## Identifying which of the crystals that contain aluminium meets a set band gap

This search looked for a crystal among 10 crystals that contain aluminium whose band gap was 1.77 eV to within 0.20 eV. Each candidate was calculated separately with mBJ in VASP. All structures used here had been relaxed beforehand with PBE. Values of mean atomic mass, available in advance for all candidates, are listed here.

| candidate | mean atomic mass (u) |
|---|---|
| AlGaIn3As2P3 (Cm) | 68 |
| CsAlH4 (Pnma) | 27 |
| Al5InN6 (C2/m) | 28 |
| YAlIn2N4 (I-42m) | 50 |
| Al2In3As2P3 (Cm) | 64 |
| AlInO3 (R32) | 38 |
| ScAl3Ga4S12 (R3) | 39 |
| AlGaS3 (R3c) | 39 |
| AlGaCu2O4 (C2/m) | 36 |
| AlPO4 (P3_121) | 20 |

Candidates were picked using a trend seen in earlier results for crystals that contain aluminium, where those with a higher mean atomic mass mostly showed a smaller band gap.

The first candidate was AlPO4, with a band gap of 8.49 eV. Since the last result exceeded the target, AlGaIn3As2P3 was tried next, as its mean atomic mass of 68 u was higher. It gave 1.39 eV. The last two results, joined by a straight line, suggested a mean atomic mass of about 65 u. The next run was therefore for Al2In3As2P3, at 64 u, and gave 1.67 eV. With a result within the tolerance around the target of 1.77 eV, this crystal was taken as the match after three runs.